We want a lattice parameter a of 9.917 Å for K2LaCuCl6 (Fm-3m), within 0.030 Å. The setting to change is the pressure. All runs are PBEsol calculations in VASP. We can only run the calculation at 0, 2, 4, 6 and 8 GPa. No other settings are available.

The first setting is 0 GPa. It gives 10.379 Å. From physics we know that pressure usually shortens the lattice parameters. The current value is too high, so we move to 4 GPa. The result is 10.053 Å. We draw a straight line through the last two results. It meets the target near 5.7 GPa. We run at 6 GPa, the closest setting, and get 9.934 Å. The result at 6 GPa, 9.934 Å, lies within the tolerance. We stop after three runs.